The aim is to find the biaxial strain in the (001) plane that brings the density of LaAlO3 (cubic perovskite) to 6.601 g/cm³, with a tolerance of 0.010 g/cm³. Runs were done with PET-MAD-S 1.6 in UPET 0.3.1. Only a fixed set of settings can be used for the runs, namely -0.8, 0, +0.8 and +1.6 %.

The first run, at +1.6 %, gives 6.458 g/cm³. The value so far is too low. Since stretching a crystal usually lowers its density, the next run uses 0 %, which gives 6.595 g/cm³. The target of 6.601 g/cm³ is thus met within tolerance, and the search stops here.